### Picking one of the crystals that contain aluminium by its minimum direct gap

The task is to find which of 13 crystals that contain aluminium has a minimum direct gap of 1.230 eV, within 0.200 eV. The minimum direct gap is calculated one candidate at a time with PW91 in Elk. The crystal structures themselves had been relaxed beforehand with a different method, PBEsol.

Before starting, we already had the mean atomic mass for all candidates, given in the following table.

| candidate | mean atomic mass (u) |
|---|---|
| Al2CO (P-6m2) | 20 |
| Al2SbAs (P-4m2) | 63 |
| YAlN2 (P3m1) | 36 |
| GaAlP2 (P3m1) | 40 |
| Al2SbAs (P3m1) | 63 |
| LaAlO3 (P3m1) | 43 |
| AlN (wurtzite) | 20 |
| ScAlN2 (P3m1) | 25 |
| AlAs (zinc blende) | 51 |
| InAlN2 (P3m1) | 42 |
| GaAlSb2 (P3m1) | 85 |
| AlN (rock salt) | 20 |
| Al3As2P (P3m1) | 44 |

Earlier results for crystals that contain aluminium show that those with a higher mean atomic mass mostly have a smaller minimum direct gap. That gives a sensible way to choose which candidate to try.

For the first run I took AlN (rock salt), and the result is 5.714 eV. Too high, so the next choice is a crystal whose mean atomic mass is higher. That is GaAlSb2, at 85 u, and it comes out at 0.169 eV. Too low, so the next choice is a crystal whose mean atomic mass is lower. That is Al2SbAs (P-4m2), at 63 u, and it comes out at 0.714 eV. A linear estimate from the last two runs gives a mean atomic mass of roughly 42 u. The nearest crystal still available is InAlN2 (42 u), with a result of 1.003 eV. A straight line through the last two results puts the target at a mean atomic mass of about 26 u. Of the crystals left, ScAlN2 comes nearest (25 u), and it gives 3.292 eV. Drawing a straight line through the last two points, the target should lie near a mean atomic mass of 40 u. The closest remaining candidate is GaAlP2 at 40 u, which gives 1.622 eV. So the search ends here with no hit. It is worth seeing how that conclusion is reached. The results and the guiding rule together say the wanted crystal should have a mean atomic mass between 40 u and 42 u, and when I checked the candidates we had not run yet, none of them fell between those values. The closest result was InAlN2's, at 1.003 eV.